## Screening crystals with the half-Heusler structure for a chosen value of mean nearest-neighbour distance

The question is which of 14 crystals with the half-Heusler structure has a mean nearest-neighbour distance of 2.4439 Å to within 0.0200 Å. The mean nearest-neighbour distance is obtained candidate by candidate from SevenNet-0 calculations in SevenNet 0.13.0.

What we know beforehand is the mean atomic mass of every candidate, listed here:

| candidate | mean atomic mass (u) |
|---|---|
| MoSO | 48.00 |
| TiNiGe | 59.73 |
| CuAgO | 62.47 |
| ErAgSn | 131.28 |
| AgAuO | 106.95 |
| MnPtSn | 122.91 |
| ZrPtSi | 104.80 |
| VFeSb | 76.18 |
| YPtBi | 164.32 |
| KAgO | 54.32 |
| CeSO | 62.73 |
| NiMoSi | 60.91 |
| NbNiSi | 59.89 |
| YNiBi | 118.86 |

Among crystals with the half-Heusler structure, a higher mean atomic mass has mostly gone together with a larger mean nearest-neighbour distance in earlier results. This trend, which we apply only within crystals with the half-Heusler structure, guides our choice.

1. Beginning with YPtBi, we find a mean nearest-neighbour distance of 2.9234 Å.
2. That is too high, so the next candidate should have a lower mean atomic mass: VFeSb, with 76.18 u, which gives 2.5212 Å.
3. Taking the last two results as points on a straight line places the target at a mean atomic mass near 59.24 u. With 59.73 u, TiNiGe is the nearest remaining candidate. It gives 2.4599 Å.

The search is thus finished after three runs, since this crystal is the one we set out to find.